Matching a chosen density of states near the Fermi level among crystals that contain indium: a worked exercise

We are given 12 crystals that contain indium. We look for one whose density of states near the Fermi level equals 0.16 states/eV per atom to within 0.02 states/eV per atom. Each candidate is calculated separately with AM05 in Quantum ESPRESSO 7.5. Before these calculations, all structures had been relaxed with PBEsol.

Each candidate's mean atomic mass is given below. These values are known before the search begins.

```
candidate,structure,mean atomic mass (u)
In2SbAs,R3m,106.6
In2BiN,P4/nmm,113.2
InHgH2O2,C2,58.2
GaInSbN,Pmm2,80.1
InCuH2O2,C2,35.4
In3Sn,I4/mmm,115.8
In2Ni3Ag3,Pm,91.2
In2SbP,R-3m,95.6
InB3As2N2,P3m1,40.6
Al2InAuP4,Pmm2,61.2
AlInSbN,R3m,69.4
AlInSbN,P3m1,69.4
```

Among crystals that contain indium, a higher mean atomic mass mostly goes with a higher density of states near the Fermi level. This is known from earlier results. It helps us choose the next candidate.

The first candidate is InCuH2O2. Its density of states near the Fermi level comes out as 0.04 states/eV per atom. We are below the target. We therefore move to a higher mean atomic mass. The candidate InHgH2O2 has 58.2 u and gives 0.17 states/eV per atom. The tolerance is met. We have found the crystal after two runs.